The aim was to find the strain along [111] under uniaxial stress for which the mean nearest-neighbour distance of WO3 (ReO3 type) equals 1.920 Å to within 0.001 Å. To this end, PBE calculations were run with VASP 6.6.1. Calculations can be performed only at the following settings: -3, -1.5, 0, +1.5 and +3 %.

Initially, 0 % was used, and 1.917 Å was obtained. So far the result is too low. It is known that stretching a crystal usually moves its atoms apart. Accordingly, +1.5 % is chosen as the next setting, and 1.920 Å is obtained. The tolerance is met, and the search is concluded with two runs in total.